The goal was to identify which of 11 crystals that contain tin has a bulk modulus of 165 GPa to within 4 GPa. For this purpose, the bulk modulus was calculated with SevenNet-l3i5 in SevenNet 0.13.0, one candidate after another.

The candidates and their formation energy, taken from earlier calculations, are summarised in the following table.

```
candidate      structure  formation energy (eV/atom)
Mg2TiSn3O10           Cm                      -2.143
CoCu5Sn6             R-3                      -0.026
Ag7AuSn             Imm2                      -0.021
In2SnTe            I-42d                      -0.149
ZnNiSn2            P-3m1                      -0.180
Nb3SnPb2O9        P4/mmm                      -1.885
MgAl4SnO8          F-43m                      -2.559
ZrSnPb2O6            R3m                      -1.916
SnC          zinc blende                       0.746
SiGe3Sn2              Cm                       0.049
SiSnPb2O8             P2                      -1.390
```

Since earlier results for crystals that contain tin show that a lower bulk modulus is mostly found where the formation energy is higher, the search was directed accordingly.

1. The first candidate, ZrSnPb2O6, gives a bulk modulus of 114 GPa.
2. This is below the target, so we turned to a crystal with a lower formation energy, namely MgAl4SnO8 (-2.559 eV/atom), which gives 166 GPa.

With agreement within the tolerance, this crystal is the one sought, found after two runs.